### Picking out one of the crystals of space group R3m by its effective hole mass

Suppose we want a crystal with an effective hole mass of 0.273 mₑ, give or take 0.020 mₑ, among 13 crystals of space group R3m. We calculate the effective hole mass of the candidates one by one with r2SCAN, using the unnamed plane-wave code. Before starting, it helps to look at the band gap of the candidates, which earlier calculations have already provided.

```
candidate    band gap (eV)
Mg2BeCd2Te5          1.962
Al4P3N               0.872
Zn5Te2Se3            1.038
Al2GaInBN5           1.474
Al3GaInSb5           0.472
MgZn2Cd2Te5          1.297
CuCSN                2.381
Mg2SeS               3.457
ZrHf2TiO8            2.325
Zn3GaInO6            1.557
Si4PbC5              0.539
Al5Sb3P2             0.770
Cd5Te2SeS2           0.449
```

Earlier results for crystals of space group R3m show that those with a larger band gap mostly have a larger effective hole mass. We used this to guide our choice of candidates.

First we calculate Mg2BeCd2Te5, which gives 0.339 mₑ. We need to bring the value down, so the next crystal should have a smaller band gap. We pick Zn3GaInO6 (1.557 eV) and get 1.084 mₑ. The result for Zn3GaInO6 moved away from the target, against the rule of thumb. So the band gap is not all that counts, and we continue the search. Since we are above the target, we look for a smaller band gap. For Cd5Te2SeS2 it is 0.449 eV, and the result is 0.236 mₑ. The last two results define a straight line, which meets the target at a band gap of about 0.497 eV. Of the remaining candidates, Al3GaInSb5 with 0.472 eV is nearest to this, and it gives 0.146 mₑ. With Al3GaInSb5, the value went the wrong way, contrary to what the rule of thumb suggests. Evidently the band gap alone does not decide the outcome. We carry on. Since we are below the target, we look for a larger band gap. For Al5Sb3P2 it is 0.770 eV, and the result is 0.257 mₑ. That matches the target of 0.273 mₑ, and so this crystal is the one sought. The search took five runs in total.